A crystal with the wanted longitudinal speed of sound among crystals of two elements

Using MACE 0.3.16 with MACE-MPA-0, I went through 11 crystals of two elements one at a time to find one with a longitudinal speed of sound of 4.82 km/s, within 0.20 km/s. Here is the known mean atomic mass for every candidate:

```
candidate            mean atomic mass (u)
ScAl2 (cubic Laves)                  33.0
NbNi3 (P6_3/mmc)                     67.2
Mn2Al (I4/mmm)                       45.6
Fe3Pd (C2/m)                         68.5
Ga4Co (Im-3m)                        67.6
Li2O (antifluorite)                  10.0
Fe4B3 (C2/c)                         36.5
Pd4Mo (I4/m)                        104.3
WC (WC type)                         97.9
CoPt (WC type)                      127.0
CrSi2 (P6_422)                       36.1
```

For crystals of two elements, previous results show the longitudinal speed of sound is mostly lower where the mean atomic mass is higher. We use this to pick the next candidate.

1. Starting with Fe3Pd, the calculated longitudinal speed of sound is 4.55 km/s.
2. That's too low, so next is a crystal with a lower mean atomic mass: NbNi3, at 67.2 u. It gives 6.28 km/s.
3. Too high. Going to a higher mean atomic mass, I picked Ga4Co (67.6 u), which gives 4.77 km/s.

That is the one. Finished after three runs.